## The biaxial strain in the (0001) plane at which ZrTe2 (CdI2 type) reaches a target Fermi velocity

We ask at which biaxial strain in the (0001) plane the Fermi velocity of ZrTe2 (CdI2 type) reaches 4.8 ×10⁵ m/s, within 0.1 ×10⁵ m/s. We answer this with PBE+D3(BJ) calculations in VASP. Calculations are available only at 0, +1, +2 and +3 %.

Our first run uses 0 % and returns 5.3 ×10⁵ m/s. The first run used a setting at one end of the range and gave a value that is too high. Only settings on one side remain. The next run therefore uses +1 %, which gives 5.1 ×10⁵ m/s. We are moving in the right direction. The step was too small, so we try +2 %. The result is 4.8 ×10⁵ m/s. The search is complete after three runs, as this result lies within the tolerance.